Looking through crystals that contain nitrogen for a target value of density

Question: which of 10 crystals that contain nitrogen has a density of 9.876 g/cm³, within 0.200 g/cm³? The density is calculated for one candidate at a time, with r2SCAN in VASP. Listed below is the mean atomic mass of every candidate, known in advance.

| candidate | mean atomic mass (u) |
|---|---|
| ScAl2In3N6 (P2/m) | 43.95 |
| HfWN2 (P-6) | 97.59 |
| ZnMoN2 (P-6m2) | 47.34 |
| Ga3InN4 (P6_3mc) | 47.50 |
| Al6As3P2N (P3m1) | 38.55 |
| Si4GePbN8 (Pm) | 36.02 |
| ZrMoN2 (P3m1) | 53.80 |
| ZrVN2 (P3m1) | 42.55 |
| TaNb4N5 (Amm2) | 62.26 |
| TaVCN (P-6) | 64.48 |

Earlier results for crystals that contain nitrogen show that those with a higher mean atomic mass mostly have a higher density. This guides the choice. Run 1 is HfWN2. Result: 14.083 g/cm³. Since the value is too high, a crystal with a lower mean atomic mass is chosen next. This is TaNb4N5, with 62.26 u, and it gives 9.525 g/cm³. On a linear estimate, the required mean atomic mass is about 64.98 u. The nearest remaining crystal, TaVCN with 64.48 u, gives 10.008 g/cm³. This is the crystal that was looked for, so the search stops here.